**Choosing the biaxial strain in the (001) plane that gives SiGe2SnO8 (Pmmm) a target band gap**

At which biaxial strain in the (001) plane does SiGe2SnO8 (Pmmm) reach a band gap of 0.94 eV, within 0.04 eV? This is answered with PBEsol calculations in GPAW 26.7.0. The structures were not relaxed with the method used here but with PBE. Only the settings -1.5, -0.75, 0, +0.75 and +1.5 % are available for calculation.

Run 1 is at 0 % and gives 1.30 eV. This is above the target. Since one run gives no direction, a second is made at +0.75 %. The result is 1.12 eV. Drawing a straight line through the last two runs gives about +1.50 %. At +1.5 %, the nearest available setting, the result is 0.94 eV. This is within the tolerance. The search is complete.

The following table gives every run described above, in the order of execution.

| strain (%) | band gap (eV) |
|---|---|
| 0 | 1.30 |
| 0.75 | 1.12 |
| 1.5 | 0.94 |